**Searching crystals that contain cobalt for a target density**

Which of 11 crystals that contain cobalt has a density of 10.42 g/cm³, within 0.30 g/cm³? The density is calculated with rSCAN in VASP for one candidate at a time.

For all candidates, the mean atomic mass is already available, as listed below.

| candidate | structure | mean atomic mass (u) |
|---|---|---|
| CoNiSiGe | Pmmm | 54.6 |
| TaCo3 | Cu3Au type | 89.4 |
| Al2CoNi | P4/mmm | 42.9 |
| HfCo2Si2 | I4/mmm | 70.5 |
| CoRu2W | P4/mmm | 111.2 |
| Al4CoAgRu2 | R-3m | 59.6 |
| VMnAlCo | F-43m | 47.9 |
| SrCoO3 | cubic perovskite | 38.9 |
| NbCo2Rh | P4/mmm | 78.4 |
| MnCo2Sb | Heusler | 73.6 |
| FeCo | Cmmm | 57.4 |

For crystals that contain cobalt, earlier results indicate that the mean atomic mass and the density mostly rise together: a higher mean atomic mass tends to accompany a higher density. The choice of candidates follows this.

The first candidate is Al4CoAgRu2, with a density of 7.45 g/cm³. The result lies below the target. The search therefore moves to TaCo3, whose mean atomic mass is higher at 89.4 u, and obtains 12.75 g/cm³. A straight line through the previous two results reaches the target at a mean atomic mass of about 76.3 u. Calculating NbCo2Rh, the closest remaining candidate at 78.4 u, gives 10.30 g/cm³. This crystal fulfils the condition, which concludes the search.